Finding the biaxial strain in the (100) plane that gives CsRbCl8 (Pc) the wanted in-plane stress

This entry searches for the biaxial strain in the (100) plane at which the in-plane stress of CsRbCl8 (Pc) is 0.09 GPa, allowing 0.01 GPa. PBE calculations in GPAW 26.7.0 supply the values. The calculations can be set up at -1.5, -0.75, +0.75 and +1.5 %, and at no other settings.

First run: at −1.5 %, the value is −0.10 GPa. So far the result is too low. It is known that more stretching needs more tensile stress. That points to +0.75 % as the next setting, and it gives 0.05 GPa. From the last two runs, a linear estimate gives +1.35 %. The closest setting available is +1.5 %, and it gives 0.09 GPa. The result is within the tolerance, so no further runs are needed. The search took three runs in total.

For reference, here are all of these runs in the order they were carried out.

\begin{tabular}{lr}
\hline
strain (\%) & in-plane stress (GPa) \\
\hline
-1.5 & -0.10 \\
0.75 & 0.05 \\
1.5 & 0.09 \\
\hline
\end{tabular}